The aim is to find the biaxial strain in the (0001) plane that brings the strain normal to the plane of ScNbC2 (R-3m) to -0.343 %, with a tolerance of 0.060 %. Runs were done with PBEsol in VASP. Only a fixed set of settings can be used for the runs, namely -1, -0.5, +0.5 and +1 %.

The initial run was done at -0.5 % and yields 0.311 %. The value so far is too high. Since a crystal that is stretched in a plane usually gets thinner across it, the next run uses +0.5 %, which gives -0.311 %. With this, the tolerance is satisfied and the search was stopped.